We look for the biaxial strain in the (001) plane that brings the band gap of Al5InP6 (C222) to 1.75 eV, with a tolerance of 0.01 eV. Each run uses r2SCAN in VASP. Only the settings -2.25, -1.5, -0.75 and 0 % are available for runs.

The first run, at 0 %, gives 1.94 eV.

The first value is too high, and the setting behind it already lies at the edge of the range. The remaining candidates all lie on one side, and -0.75 % comes next. It yields 1.88 eV.

A straight line through the last two runs reaches the target at about -2.37 %. The nearest available setting is -2.25 %, which gives 1.75 eV.

That meets the target within the tolerance. The search ends here, after three runs.